# How the pressure must be set to reach the wanted volume per atom in ScSn2BiO6 (Imm2)

Problem: at which pressure does the volume per atom of ScSn2BiO6 (Imm2) reach 14.238 Å³, to within 0.050 Å³? This is answered by calculations with MACE-MPA-0+D3(BJ) in MACE 0.3.16. The available settings are 0, 2, 4 and 6 GPa. Runs cannot be performed anywhere else.

The first run, at 0 GPa, gives 15.302 Å³. At present the value is too high. It is known that pressure lowers the volume per atom, so the search moves to 4 GPa. This gives 14.463 Å³. A straight line through the two latest results meets the target near 5.1 GPa, so the next run is at 6 GPa: 14.224 Å³. This is within the tolerance of the target, so the search ends here.